Here it is shown how one of 9 single layers can be found with an electron affinity within 0.070 eV of 3.172 eV. Each calculation is made with PBE+D3(BJ) in VASP 6.6.1 and covers a single candidate. The structures were not relaxed in these calculations. They had already been relaxed with r2SCAN.

The band gap of each candidate is known from earlier calculations and is listed in the following table.

<table>
<tr><th>candidate</th><th>band gap (eV)</th></tr>
<tr><td>Bi2Sb2Te4SeS</td><td>0.72</td></tr>
<tr><td>Bi2Sb4Te3Se6</td><td>0.72</td></tr>
<tr><td>Mg2ZnCl6</td><td>4.87</td></tr>
<tr><td>BiSbTe2Se</td><td>0.69</td></tr>
<tr><td>CaMg4ZnCl12</td><td>4.90</td></tr>
<tr><td>In2Sb4Te3Se6</td><td>0.29</td></tr>
<tr><td>Ga2InSe2S</td><td>1.80</td></tr>
<tr><td>BiSbTe2S</td><td>0.81</td></tr>
<tr><td>CaMg2Cl6</td><td>5.58</td></tr>
</table>

Among single layers, a larger band gap has mostly been found together with a smaller electron affinity in earlier results. The search is guided by this rule.

The search is started with Ga2InSe2S. Its electron affinity comes out as 4.018 eV. A larger band gap should bring the value down, so CaMg4ZnCl12 is chosen, with 4.90 eV. Its result is 3.148 eV. The target, 3.172 eV, is met within the tolerance, so the search ends with this crystal after two runs.